The aim is to find, among 14 crystals that contain niobium, one with a bulk modulus of 179.9 GPa, within 5.0 GPa. Candidates are calculated one after another with PET-MAD-S 1.6 in UPET.

Known values of the formation energy, from earlier calculations, are listed for each candidate below.

\begin{tabular}{lr}
\hline
candidate & formation energy (eV/atom) \\
\hline
TaNbP2 (Cm) & -0.789 \\
TaNbN2 (C2) & -1.303 \\
NbMo2 (I4/mmm) & -0.080 \\
Zr2Nb2Si3Ge (Pm) & -0.764 \\
TiNb2AlC2 (P6\_3/mmc) & -0.796 \\
NbMo5 (P4/mmm) & -0.041 \\
Nb4CN3 (Cmmm) & -1.084 \\
Nb2WGe6 (C222) & -0.165 \\
TiNb5N6 (R32) & -1.446 \\
NbMo (Cmme) & -0.035 \\
NbRu2 (cubic Laves) & -0.064 \\
TiNbCN (Cm) & -1.258 \\
Hf2Nb3CN4 (Cm) & -1.404 \\
Nb2RuMo (P4/mmm) & -0.261 \\
\hline
\end{tabular}

Previous results for crystals that contain niobium suggest a link: a higher formation energy mostly comes with a lower bulk modulus. The choice of candidates follows this.

The search starts with TaNbN2, which gives 270.2 GPa. The result is above the target. A crystal with a higher formation energy is next, Nb2RuMo at −0.261 eV/atom, and it gives 177.8 GPa. That matches the target of 179.9 GPa, so this is the crystal sought. The search stops here.